## Which pressure gives NiCuTeSe (R3m) the wanted density

The task is to find the pressure at which NiCuTeSe (R3m) has a density of 8.625 g/cm³, to within 0.040 g/cm³. The calculations use PBEsol in Quantum ESPRESSO. The calculations can be set up for the following settings and no others: 0, 4, 8 and 12 GPa.

Starting at 0 GPa gives 7.973 g/cm³.

So far the result is too low. We know that pressure raises the density. This points to 4 GPa as the next setting, which gives 8.255 g/cm³.

From the last two runs, a linear estimate gives roughly 9.2 GPa. The nearest setting is 8 GPa, with a result of 8.511 g/cm³.

The direction was right, the step too short. Going further to 12 GPa gives 8.729 g/cm³.

The search ends without a setting inside the tolerance. The results for 8 GPa and 12 GPa, which are neighbours, enclose the target of 8.625 g/cm³. Of these, 12 GPa comes closest with 8.729 g/cm³. Drawing a straight line between them gives about 10.1 GPa for the target.